Problem: at which biaxial strain in the (0001) plane does the mean nearest-neighbour distance of GaInSbAs (R3m) reach 2.6393 Å, within 0.0020 Å? Calculations with PET-OMAD-S in UPET answer this. Runs can be done only at -1.5, 0, +1.5 and +3 %.

A first calculation at 0 % yields 2.6081 Å. So far the result is too low, and stretching a crystal usually moves its atoms apart. This points to +1.5 % as the next setting. It gives 2.6251 Å.

Next comes +3 %, the available setting nearest to +2.8 %, where a straight line through the last two runs reaches the target. It gives 2.6402 Å. The search therefore ends here, after three runs, with a result close enough to 2.6393 Å.